The question here is at which biaxial strain in the (001) plane the mean nearest-neighbour distance of SnF4 (I4/mmm) reaches 1.931 Å, to within 0.001 Å. We answer it with r2SCAN+D3(BJ) calculations in GPAW. The available settings are -1.6, -0.8, 0, +0.8 and +1.6 %. Any answer therefore has to be one of these values.

Our first calculation is at 0 %. The result is 1.941 Å. The result so far is too high. Since stretching a crystal usually moves its atoms apart, the next setting should lie on the side that corrects this, so we ran −0.8 %, which gave 1.936 Å. A linear estimate from the last two runs puts the target at roughly −1.60 %. The nearest setting available is −1.6 %, and the run there yields 1.931 Å. This result meets the target within the tolerance, so we stopped the search at this point.